### Lattice parameter a of ZnO (rock salt) as a function of share of Zn replaced by Cu

This section describes a search for the share of Zn replaced by Cu that brings the lattice parameter a of ZnO (rock salt) to 4.255 Å, within a tolerance of 0.005 Å. All runs used SevenNet-l3i5 in SevenNet 0.13.0. The setting can take only the values 0, 25, 50, 75 and 100 %, and no other values were available for the calculations.

The first run, at 0 %, gives 4.338 Å. Because the first run was made at an extreme setting and its value came out too high, the search can move in one direction only. With 25 %, the result is 4.310 Å. A straight line through the last two runs reaches the target at about 74 %. The nearest available setting is 75 %, which gives 4.257 Å. This is within the tolerance, so the search is complete.